The task is to find which of 13 crystals of three elements comes to a density of 5.708 g/cm³, allowing 0.200 g/cm³. The candidates are calculated with SevenNet-0 in SevenNet, one at a time.

The mean atomic mass of each candidate is already known and is listed in the table below.

| candidate | mean atomic mass (u) |
|---|---|
| FePI (Pmn2_1) | 71 |
| Zn3SnO4 (P3m1) | 47 |
| LiPd2Bi (Pm-3m) | 107 |
| CuAsTe2 (P-4m2) | 98 |
| CaLa2S4 (I-42d) | 64 |
| CuPF4 (R-3m) | 28 |
| LuInO3 (R-3c) | 68 |
| YNbO4 (P2/c) | 41 |
| RbEuCl3 (cubic perovskite) | 69 |
| LiTaTe2 (P6_3/mmc) | 111 |
| ZrTiSi2 (P2_1/m) | 49 |
| GeSnO4 (Pmn2_1) | 43 |
| MgHfO3 (Cmce) | 50 |

For crystals of three elements, previous calculations suggest that a higher mean atomic mass usually goes together with a higher density. The search made use of this trend. RbEuCl3 is calculated first, with a result of 3.178 g/cm³. The value is too low. The next choice is therefore LiTaTe2, which has a higher mean atomic mass of 111 u, and its result is 7.919 g/cm³. A linear estimate points to a mean atomic mass of about 91 u. Among the remaining crystals, CuAsTe2 is closest (98 u). For it, 5.717 g/cm³ is found. This is within the tolerance of the target, so this crystal is the one that was looked for.